A search was made for the biaxial strain in the (010) plane at which the mean nearest-neighbour distance of PtMo (Pmma) equals 2.697 Å to within 0.002 Å, using MACE-MPA-0 as implemented in MACE. Only the settings 0, +0.75, +1.5 and +2.25 % can be examined, as the runs are restricted to these values.

The first calculation, at 0 %, gives 2.722 Å. With the first run placed at one end of the range of settings and its result too high, the remaining candidates all lay on one side, and the following run, at +0.75 %, gave 2.709 Å. According to a linear estimate from the last two runs, the target lies near +1.44 %. At +1.5 %, the nearest setting available, the calculation yields 2.696 Å. That result falls within the tolerance, which brought the search to an end.